Which of 10 films with (010) faces has a surface energy of 0.794 J/m², within 0.030 J/m²? We calculate the surface energy candidate by candidate with SevenNet-0+D3(BJ) in SevenNet.

For each candidate, the mean nearest-neighbour distance is known from earlier calculations. The table lists these values.

```
candidate        crystal structure    film  mean nearest-neighbour distance (Å)
TaAlO4(010)                   Pbcn  16.9 Å                                 1.86
Nb2O5(010)                    Pmmn  19.3 Å                                 1.88
AlIn2SbAs2(010)               Imm2   4.3 Å                                 2.58
Sc2GaN3(010)                  Immm   4.5 Å                                 2.12
AlGaInP3(010)                   Cm   3.9 Å                                 2.35
Al2GaAsP2(010)                Imm2   7.8 Å                                 2.35
TaGaO4(010)                   P2/c  11.2 Å                                 1.91
HfSnO4(010)                 P2_1/m   3.5 Å                                 2.00
BaSeS(010)                      Cc   7.4 Å                                 2.57
GeSnO4(010)                 P2_1/c   9.3 Å                                 1.91
```

Among films with (010) faces, a larger mean nearest-neighbour distance has mostly gone together with a lower surface energy in earlier results, and the search makes use of this.

The search opens with TaAlO4(010). Its surface energy is 1.538 J/m².

The result lies above the target. We move to a larger mean nearest-neighbour distance and choose AlGaInP3(010) (2.35 Å), which yields 0.811 J/m².

The value meets the target of 0.794 J/m² within the tolerance, so this crystal is the one we want.